Which of 13 crystals of space group R-3c has an elastic constant C33 of 442 GPa, within 10 GPa? We calculated the elastic constant C33 with SevenNet-l3i5 in SevenNet, one candidate at a time.

Earlier calculations give the volume per atom of every candidate. These values are listed below.

```
candidate  volume per atom (Å³)
Al2O3                     8.751
Ga2O3                    10.066
Sr3LiSbO6                14.553
Ca4ZrO6                  14.213
CdCS3                    21.068
LiNbO3                   11.147
CuPd2Sn3                 20.305
Zr3C2                    15.729
Sr3LiNbO6                14.588
CuBiO3                   13.935
LiBiO3                   12.576
CuAg2Sn3                 22.407
LiTaO3                   10.990
```

The choice of candidates followed a trend from earlier results for crystals of space group R-3c. In these, the elastic constant C33 mostly falls as the volume per atom rises.

For Sr3LiNbO6, the first candidate, the elastic constant C33 is 165 GPa.

To raise the result, we chose Al2O3, whose volume per atom is smaller (8.751 Å³). This gives 448 GPa.

This crystal meets the target of 442 GPa, and the search ends.